The share of Zn replaced by Mg at which the effective hole mass of ZnSe (zinc blende) reaches 0.644 mₑ, within 0.020 mₑ, is sought here by calculations with mBJ in VASP. The calculations were carried out on structures that had already been relaxed with PBEsol. The settings considered here are restricted to 0, 25, 50, 75 and 100 %.

Starting at 25 %, the calculation gives 0.465 mₑ. The result falls short of the target. A second run, at 0 %, is needed to establish the direction, and it gives 0.398 mₑ. A linear estimate from the last two runs places the target near 92 %. The closest setting available is 100 %, and it yields 0.718 mₑ. From a straight line through the two most recent results, the target is expected at about 77 %. The run is made at 75 %, the nearest available setting, and gives 0.635 mₑ. The target is thus reached within the tolerance, and the search was completed after four runs.